The question was at which pressure the volume per atom of Mg2Zn3O5 (I-4m2) comes to 11.1 Å³, within 0.1 Å³. I answered it by calculations with rigid-ion Morse in LAMMPS. Only the settings 0, 3, 6 and 12 GPa can be run, and no values in between.

The starting point was 0 GPa, where the result was 11.8 Å³. It is known that pressure lowers the volume per atom. As the value was too high, the next run used 3 GPa, and the result was 11.6 Å³. On a straight line through the two latest runs, the target falls at about 10.5 GPa. The run at 12 GPa, the closest available, gave 11.0 Å³. As this is within the tolerance, no further runs were needed. The search took three runs in total.